# Search over share of Y replaced by Sc for a target transverse speed of sound in YAg (CsCl type)

This section describes a search for the share of Y replaced by Sc that brings the transverse speed of sound of YAg (CsCl type) to 2.207 km/s, within a tolerance of 0.007 km/s. All runs used PBEsol in VASP. Runs could be performed only at 0, 25, 50, 75 and 100 %.

The search begins at 75 %, with a result of 2.192 km/s. The value is below the target. Since one run alone cannot tell us which way to go, we tried 25 % next and obtained 2.045 km/s. The value moved away from the target instead of toward it. A run on the other side, at 100 %, yields 2.227 km/s. None of the settings reaches the target of 2.207 km/s within the tolerance. It lies between the results for the neighbours 75 % and 100 %. Of these, 75 % is closer, giving 2.192 km/s, and a straight line between the two results reaches the target at about 86 %.